We asked at which strain along [0001] under uniaxial stress the maximum zone-centre phonon frequency without LO shift of Co3IrSi4 (R3) reaches 399.5 cm⁻¹, to within 1.0 cm⁻¹, and answered this with SevenNet-0 calculations in SevenNet. Runs could be performed only at -1, 0, +1 and +2 %.

The first run, at +2 %, gives 383.9 cm⁻¹. Because the first run was made at an extreme setting and its value came out too low, the search can move in one direction only. With 0 %, the result is 400.1 cm⁻¹. The result falls within the tolerance, which completes the search after two runs. Interpolation between the runs suggests that the value equals 399.5 cm⁻¹ at about +0.07 %.